Matching a chosen density within crystals of space group P3m1 that contain iridium

This search goes through 11 crystals of space group P3m1 that contain iridium one at a time, calculating the density with MACE-MPA-0 in MACE 0.3.16, until one reaches 12.5 g/cm³ within 0.2 g/cm³. The mean atomic mass of every candidate is already known and is listed below.

```
candidate  mean atomic mass (u)
Al3CoNiIr                 65.13
IrRu3                    123.86
NiCuIr                   104.82
Co8Pd3Ir3                 97.67
CoIrRu                   117.41
NiIrRu2                  113.26
Ir3Ru7                   128.42
CoIr                     125.58
Co8RhIr                   76.66
Co3Ir                     92.25
AlCuIr                    94.25
```

Among crystals of space group P3m1 that contain iridium, a higher mean atomic mass has mostly gone with a higher density in earlier results. The search uses this as a guide.

Starting with IrRu3: 14.7 g/cm³.

Since that is too high, NiCuIr is run next for its lower mean atomic mass (104.82 u). It gives 13.7 g/cm³.

On a straight line through the last two results, the target would lie at a mean atomic mass of roughly 81.97 u. Among the remaining candidates Co8RhIr comes closest, with 76.66 u. It gives 10.7 g/cm³.

Linear estimate from the last two results: a mean atomic mass of about 93.56 u. The closest remaining candidate is AlCuIr, at 94.25 u, which gives 11.4 g/cm³.

Too low. Moving to a higher mean atomic mass, we try Co8Pd3Ir3 (97.67 u), which gives 12.6 g/cm³.

Co8Pd3Ir3 gives 12.6 g/cm³, close enough to 12.5 g/cm³. Search closed after five runs.